There are 11 crystals of space group P4/mmm to choose from. We want one with a transverse speed of sound of 4.341 km/s, give or take 0.100 km/s. We calculate one candidate at a time with r2SCAN in VASP. The table below lists the mean nearest-neighbour distance of each candidate. These values come from earlier calculations.

```
candidate   mean nearest-neighbour distance (Å)
TiNbC2                                   2.2107
ZrTaCN                                   2.2452
BaSrHf2O6                                2.2288
Sr2CaAsBr3                               3.0529
ZrAlC2                                   2.2215
K2PtCl4                                  2.5768
NiPt2Sn                                  2.7759
Pt2SeS                                   2.5703
HfCrN2                                   2.1851
BaSrCl4                                  3.0770
TiGaN2                                   2.1046
```

For crystals of space group P4/mmm, earlier results show that the mean nearest-neighbour distance and the transverse speed of sound mostly move in opposite ways. So a larger mean nearest-neighbour distance points to a lower transverse speed of sound. I chose candidates with this in mind.

We start with Pt2SeS. The result is 1.797 km/s. The value is too low, so the next crystal needs a smaller mean nearest-neighbour distance. We try TiGaN2 (2.1046 Å) and get 4.776 km/s. Fitting a straight line to the last two results, we expect the target at a mean nearest-neighbour distance of about 2.1726 Å. The best match left is HfCrN2, with 2.1851 Å. This gives 4.102 km/s. At this point no candidate is left to try in the expected range. The search rule and the earlier results put the mean nearest-neighbour distance of the wanted crystal between 2.1046 Å and 2.1851 Å. The closest we found was HfCrN2, at 4.102 km/s. The search ends without a crystal that fits.